At which biaxial strain in the (110) plane does the in-plane stress of CsRb2ScF6 (I4/m) come to 1.534 GPa, within 0.200 GPa? Calculations with r2SCAN in VASP are used to answer this. The available settings are limited to -2.4, -1.2, +1.2 and +2.4 %.

The search begins at -1.2 %, which gives -0.853 GPa. The last result is too low. Given that more stretching needs more tensile stress, the search moves to +1.2 %. This setting yields 0.761 GPa.

From a straight line through the two latest points, the target lies at about +2.3 %. At +2.4 %, the nearest setting, the result is 1.412 GPa. With this result the target of 1.534 GPa is met within the tolerance, after three runs in total.

For reference, all runs are tabulated below in the order of execution.

```
strain (%)  in-plane stress (GPa)
-1.2                       -0.853
1.2                         0.761
2.4                         1.412
```